Among 13 crystals that contain carbon, one is sought whose shear modulus equals 89.3 GPa within 4.0 GPa. Each candidate is calculated in turn with PET-OMAD-S in UPET 0.3.1.

From earlier calculations, the formation energy is known for every candidate. The values are shown below.

\begin{tabular}{lrr}
\hline
candidate & structure & formation energy (eV/atom) \\
\hline
Y6SiPbC2 & P4/mmm & -0.595 \\
Ti3VC2N2 & R-3m & -1.379 \\
Si3Sn2C5 & R3m & 0.300 \\
HfTaVC3 & P3m1 & -0.733 \\
Ti4C3N & Pm-3m & -1.228 \\
Ta2V2CN3 & P-6m2 & -1.000 \\
Zr3CN & R3m & -1.222 \\
Ti3AlC & Pm-3m & -0.644 \\
Hf6NbC4N3 & R3m & -1.328 \\
HfTi2SiC4 & P3m1 & -0.121 \\
HfTa2V2C5 & Immm & -0.663 \\
Ta5NbC6 & P-3m1 & -0.680 \\
Mo6BC3 & Amm2 & 0.013 \\
\hline
\end{tabular}

Earlier results for crystals that contain carbon show that those with a higher formation energy mostly have a lower shear modulus. This guides the choice of candidates.

1. The first calculation is made for HfTi2SiC4 and yields 41.7 GPa.
2. Since the result is below the target, a crystal with a lower formation energy is chosen next. This is HfTa2V2C5, whose formation energy is -0.663 eV/atom, and its result is 168.2 GPa.
3. The value exceeds the target. The next choice is Y6SiPbC2, which has a higher formation energy of -0.595 eV/atom, and the calculation gives 65.2 GPa.
4. The value falls short of the target. The next choice is Ti3AlC, which has a lower formation energy of -0.644 eV/atom, and the calculation gives 91.8 GPa.

This is close enough to the target of 89.3 GPa, and the search among the crystals ends here.